Question: at which share of S replaced by Se does the mean nearest-neighbour distance of SrS (rock salt) reach 3.0848 Å, within 0.0060 Å? Calculations with SevenNet-l3i5+D3(BJ) in SevenNet answer it. Runs are available only at 0, 25, 50, 75 and 100 %.

The search starts at 50 %. The result is 3.0540 Å.

The result is too low. One point does not give a direction. So the next run is at 75 %, giving 3.0829 Å. This is within the tolerance. The search ends.